This search asks which pressure gives Zr2SiGeO8 (Pmm2) a lattice parameter c of 11.07 Å, to within 0.01 Å. Each step is a PBE+D3(BJ) calculation in VASP. Each candidate setting must come from this list: 0, 0.5, 1 and 2 GPa.

The search opens at 1 GPa with a result of 10.99 Å. The value so far is too low. Since pressure usually shortens the lattice parameters, the next run moves to 0.5 GPa, which gives 11.05 Å. The direction is right, the distance not yet. At 0 GPa, the value is 11.11 Å. No setting meets the target. The neighbours 0 GPa and 0.5 GPa bracket 11.07 Å, but both miss it by more than the tolerance allows. Of the two, 0.5 GPa comes closest with 11.05 Å, and a straight line between them crosses the target near 0.33 GPa.